The question here is which share of As replaced by Sb brings the density of ZnSiAs2 (I-42d) to 4.73 g/cm³, within 0.02 g/cm³. We answer it with PBEsol calculations in the unnamed plane-wave code. Runs are possible at 0, 25, 50, 75 and 100 %, and at no other settings.

The search opens at 50 %, with a result of 5.00 g/cm³. The value is above the target, and it is not yet clear which way the setting should change. At 25 % the result is 4.89 g/cm³. The step was in the right direction but too short, so we go on to 0 % and get 4.74 g/cm³. With this result inside the tolerance, the search is complete after three runs.